**HfO2 (rutile): density against biaxial strain in the (001) plane**

We seek the biaxial strain in the (001) plane at which HfO2 (rutile) has a density of 9.23 g/cm³, to within 0.03 g/cm³. The density is calculated with PBE using CP2K. Consider only -2, -1, 0, +1 and +2 %, since runs at any other setting are not possible here.

We begin at -1 % and obtain 9.49 g/cm³. The value so far is too high. Since stretching a crystal usually lowers its density, the next setting is +1 %. It gives 9.23 g/cm³. The tolerance is satisfied, and the search is complete.